A search among nitrogen-doped crystals that contain oxygen for a given substitution energy

Which of 10 nitrogen-doped crystals that contain oxygen reaches a substitution energy of 5.6 eV within 0.1 eV? We answer this by calculating each candidate in turn with PBEsol in VASP 6.6.1. Each candidate already has a calculated distance to the site's neighbours, shown in the table.

```
candidate  crystal structure                            defect  mean distance to neighbours (Å)
ScTaO4                 I-4m2         N-doped, cell of 30 atoms                            2.112
CdCO              I2_12_12_1         N-doped, cell of 24 atoms                            1.514
HfTi3O8                 C222         N-doped, cell of 36 atoms                            2.049
HfTiW2O8                Cmmm         N-doped, cell of 24 atoms                            2.042
Ca6PtO8                Fm-3m         N-doped, cell of 60 atoms                            2.360
GaAgO2                  R-3m         N-doped, cell of 28 atoms                            1.971
TaNbO5                Pmc2_1         N-doped, cell of 28 atoms                            2.071
MgCO3                   R-3c         N-doped, cell of 30 atoms                            1.312
SrPd3O4                Pm-3n         N-doped, cell of 32 atoms                            1.973
YIO                        –  N-doped, sheet, cell of 24 atoms                            2.196
```

Among nitrogen-doped crystals that contain oxygen, a larger distance to the site's neighbours mostly goes with a higher substitution energy, according to earlier results. The search uses this to pick the next candidate.

N-doped HfTi3O8 comes first and gives 5.1 eV. The value falls short, so we move to N-doped YIO, with a larger distance to the site's neighbours of 2.196 Å. It returns 5.5 eV. This crystal is the one the search looks for, so it ends here.